Finding the right biaxial strain in the (100) plane for a chosen density in PtSnS4 (P2/m)

We want the biaxial strain in the (100) plane at which PtSnS4 (P2/m) has a density of 6.14 g/cm³, to within 0.01 g/cm³, and we find it with PBE+D3(BJ) calculations in VASP 6.6.1. The choice is limited to the settings that can actually be calculated, namely -2, -1, 0, +1 and +2 %.

At −2 %, the first calculation comes out at 6.18 g/cm³. Physics gives a clear hint here, since stretching a crystal usually lowers its density. As the value so far is too high, the next step is 0 %, which yields 6.11 g/cm³. A linear estimate from the last two runs points to about −0.9 %. The nearest setting we can use is −1 %, and it gives 6.14 g/cm³. With this result inside the tolerance, the search is complete after three runs.